# A crystal with a target density from a set of crystals of space group Pmmn that contain copper

One candidate at a time, PBEsol calculations in the unnamed plane-wave code give the density of 9 crystals of space group Pmmn that contain copper, until one reaches 8.803 g/cm³ within 0.400 g/cm³. Each candidate's mean atomic mass is already available, as listed below.

```
candidate  mean atomic mass (u)
VCu3                       60.4
Cu3Sn                      77.3
CuPt                      129.3
CaCu2O3                    35.9
BaSrCuO3                   56.1
CuIr                      127.9
CuRh                       83.2
AlCu                       45.3
CuAg                       85.7
```

The choice is guided by earlier results for crystals of space group Pmmn that contain copper: where the mean atomic mass is higher, the density is mostly higher as well.

1. The first candidate is CuAg, with a density of 10.031 g/cm³.
2. The result is too high. Next is Cu3Sn, whose mean atomic mass is lower (77.3 u), giving 9.288 g/cm³.
3. Too high, so we move to a lower mean atomic mass: VCu3, with 60.4 u, gives 8.528 g/cm³.

This crystal satisfies the target within tolerance and is the one sought.